## Adjusting the pressure to reach a set band gap in CaTi2GeO6 (Fm-3m)

The aim was to find the pressure for which CaTi2GeO6 (Fm-3m) has a band gap of 4.17 eV, to a tolerance of 0.01 eV. Calculations were carried out with GLLB-SC in GPAW. Structural relaxation had been performed separately, using PBEsol, before the properties were calculated. Runs are available at 0, 3, 6 and 9 GPa and at no other settings.

At 0 GPa, the initial run gave a value of 4.13 eV. An extreme setting was used for the first run, and its value fell short of the target. The remaining candidates therefore all lay to one side of it. Moving to 3 GPa gave 4.17 eV. With this value inside the tolerance, the search was concluded.